Which of 11 crystals that contain sulfur has a density of 4.3 g/cm³, within 0.1 g/cm³? The density is calculated with PBE in CP2K 2026.2, one candidate at a time. The mean atomic mass of each candidate is already known:

| candidate | structure | mean atomic mass (u) |
|---|---|---|
| InAuTeS | R3m | 117.9 |
| Pb3SeS2 | P3m1 | 127.4 |
| Ba2ZnS3 | Pnma | 72.7 |
| Mg3SeS2 | I-4m2 | 36.0 |
| MgZnCd2S4 | P3m1 | 55.3 |
| InGeSbS4 | I-4m2 | 62.5 |
| Ge4Se3S | P4/mmm | 69.9 |
| ScAgS2 | R3m | 54.2 |
| TaCu3S4 | P-43m | 62.5 |
| CrAgS2 | R3m | 56.0 |
| Cd7Se5S2 | Immm | 89.0 |

For crystals that contain sulfur, earlier results show that the density is mostly higher when the mean atomic mass is higher, so the next candidate is chosen with that in mind. The first calculation, for InGeSbS4, gives 4.5 g/cm³. That is too high, so a crystal with a lower mean atomic mass comes next: CrAgS2, with 56.0 u. It gives 5.0 g/cm³. With CrAgS2, the result moves away from the target despite its mean atomic mass. The rule of thumb is only a guide, and the search continues. Since the value is too high, Mg3SeS2 follows, with its lower mean atomic mass of 36.0 u. The result is 2.4 g/cm³. A straight line through the last two results puts the target at a mean atomic mass of about 50.6 u. Of those left, ScAgS2 comes nearest (54.2 u), and it gives 4.3 g/cm³. It is therefore the crystal that was sought, and no further candidates need checking.